The question is this. At what thickness of a film with (001) faces does the density of states near the Fermi level of W (bcc) reach 0.81 states/eV per atom, within 0.02 states/eV per atom? We answer it with PBE calculations in FLEUR. The calculations used structures already relaxed with a different method, LDA. The available settings are 4.7, 7.9, 11 and 14.1 Å. No others can be run.

We start at 7.9 Å. The result is 1.20 states/eV per atom.
The result lies above the target, and one run gives no direction. So we also run at 4.7 Å, which gives 1.84 states/eV per atom.
That took us further from the target. A run on the other side, at 11 Å, gives 0.81 states/eV per atom.
At 11 Å the result, 0.81 states/eV per atom, is on target. We stop here, after three runs.